Below, the biaxial strain in the (10-10) plane is varied for FeCu (WC type) until its volume per atom lies within 0.020 Å³ of 10.884 Å³. The calculations were done in VASP 6.6.1 with PBEsol. Keep in mind that runs exist for -3, -2, -1 and 0 % only.

Starting at -2 %, we obtain 11.013 Å³.

At this point the result is too high. It is known that stretching a crystal usually gives it more volume. The search therefore continues with -3 %, and the value becomes 10.889 Å³. The result lies within the tolerance, and no further runs are needed.